At what pressure does Ir (fcc) get a density of 22.743 g/cm³, within 0.030 g/cm³? Calculations with PBEsol in the unnamed code answer that. The available runs are at 0, 2.5, 5 and 10 GPa, and computing at any other setting was not possible.

Starting at 2.5 GPa, the result is 22.868 g/cm³. So far the result is too high, and pressure raises the density. That points to 0 GPa, and running it gave 22.723 g/cm³. That meets the target: 0 GPa gives 22.723 g/cm³, after two runs. Exactly 22.743 g/cm³ would fall at about 0.34 GPa, interpolated between the runs.